**Target minimum direct gap for InP (zinc blende): a scan over biaxial strain in the (001) plane**

At which biaxial strain in the (001) plane does InP (zinc blende) have a minimum direct gap of 0.836 eV, to within 0.010 eV? We address this with HSE06@PBE calculations in GPAW. The geometries used here come from an earlier relaxation with PBE. Runs were possible only at the settings -1, 0, +1 and +2 %.

We begin at 0 %. The result is 1.077 eV. The target is lower than this. A second point at -1 % is taken to find the direction. It returns 1.101 eV.

The direction of the last step was wrong. A run at +2 %, on the other side, yields 0.830 eV. With 0.830 eV at +2 %, the target is met. Three runs were needed in all. The exact target of 0.836 eV would lie at roughly +1.95 %, by interpolation between the runs.